## Finding the pressure that gives Al2Au (antifluorite) a chosen mean nearest-neighbour distance

Using PET-OMat-S in UPET 0.3.1, we look for the pressure that brings the mean nearest-neighbour distance of Al2Au (antifluorite) to 2.5298 Å, within 0.0030 Å. The set of possible runs is fixed: 0, 4, 8, 12 and 16 GPa.

At 0 GPa, the first value obtained is 2.6193 Å. The value so far is too high. Since pressure usually brings the atoms closer together, the next run moves to 8 GPa, which gives 2.5656 Å. On a straight line through the two most recent points, the target would be met at about 13.3 GPa. The closest available setting, 12 GPa, gives 2.5385 Å. That was a move in the right direction, though not far enough, so we go on to 16 GPa, which gives 2.5217 Å. The search ends without a match. 12 GPa and 16 GPa are adjacent settings whose results bracket 2.5298 Å, yet both fall outside the tolerance. 16 GPa comes closest, giving 2.5217 Å. Interpolating linearly between them puts the target at roughly 14.1 GPa.